We have 17 chlorine-doped crystals that contain selenium, and we want to find one with a maximum gap near the Fermi level of 0.422 eV, within 0.080 eV. The maximum gap near the Fermi level is calculated with PBE in VASP 6.6.1, one candidate at a time. Earlier calculations give us the distance to the site's neighbours of every candidate. These values are collected in the following table.

```
candidate   crystal structure                                                              defect  mean distance to neighbours (Å)
ZnCdTeSe                  R3m                                          Cl-doped, cell of 28 atoms                            2.792
Mg4Se3S                 Pm-3m                                          Cl-doped, cell of 32 atoms                            2.907
Zn3CdTeSe3               Pmm2                                          Cl-doped, cell of 32 atoms                            2.763
Zn3Se2S                  P3m1                                          Cl-doped, cell of 24 atoms                            2.625
Sn2SeS3                  R-3m                                          Cl-doped, cell of 24 atoms                            2.828
BiSbTe2Se                   –                                   Cl-doped, sheet, cell of 20 atoms                            3.155
Pb4SeS3                I4/mmm                                          Cl-doped, cell of 32 atoms                            3.125
Mg2Zn4SeS5               P3m1                                          Cl-doped, cell of 36 atoms                            2.669
PbSe                rock salt                                          Cl-doped, cell of 32 atoms                            3.207
Bi2SeO2                I4/mmm                                          Cl-doped, cell of 25 atoms                            3.604
Zn3SeS2                    Cm                                          Cl-doped, cell of 36 atoms                            2.603
WSeS                        –                                   Cl-doped, sheet, cell of 36 atoms                            2.527
Mg2SeS                  F-43m                                          Cl-doped, cell of 32 atoms                            2.694
AgSbTeSe                 P3m1  Cl-doped, −2% biaxial strain in the (0001) plane, cell of 36 atoms                            3.132
Mg3Se2S                  P3m1                                          Cl-doped, cell of 24 atoms                            2.696
Cd4Te3Se                P-43m                                          Cl-doped, cell of 32 atoms                            2.908
Zn2CdSe3                 P3m1                                          Cl-doped, cell of 24 atoms                            2.699
```

Earlier calculations on chlorine-doped crystals that contain selenium show a trend that guides our choice: crystals of this kind with a larger distance to the site's neighbours mostly have a smaller maximum gap near the Fermi level.

To begin, we calculate Cl-doped Pb4SeS3 and obtain a maximum gap near the Fermi level of 0.290 eV. Too low. So the next pick has a smaller distance to the site's neighbours. Cl-doped Cd4Te3Se, with 2.908 Å, gives 0.408 eV. Because this result is within the tolerance, this crystal is the one we were looking for.